We wish to identify which of 9 crystals that contain titanium comes within 0.100 eV of a band gap of 2.672 eV. Each candidate is calculated separately in VASP with MS0.

For each candidate, the mean nearest-neighbour distance is known from earlier calculations and is shown below.

| candidate | mean nearest-neighbour distance (Å) |
|---|---|
| TiAu (CsCl type) | 2.81 |
| TiSe2 (P2_1/c) | 2.55 |
| TiSiO4 (I-4m2) | 1.80 |
| HfTi3Se8 (P1) | 2.57 |
| Mg2HfTiO6 (R3) | 1.97 |
| TiIrAs (half-Heusler) | 2.55 |
| HfTiN2O (I4mm) | 1.93 |
| TiMo3 (Fm-3m) | 2.72 |
| TiRu (CsCl type) | 2.66 |

Earlier results for crystals that contain titanium show that those with a larger mean nearest-neighbour distance mostly have a smaller band gap. We use this trend to guide our choice.

For the first run we choose TiMo3, and obtain 0.000 eV. We are below the target, so we look for a smaller mean nearest-neighbour distance. The choice falls on HfTiN2O, with 1.93 Å, which gives 1.485 eV. The result lies below the target. We therefore turn to TiSiO4, which has a smaller mean nearest-neighbour distance of 1.80 Å, and obtain 2.628 eV. This crystal therefore meets the target of 2.672 eV, and the search is complete. It took three runs.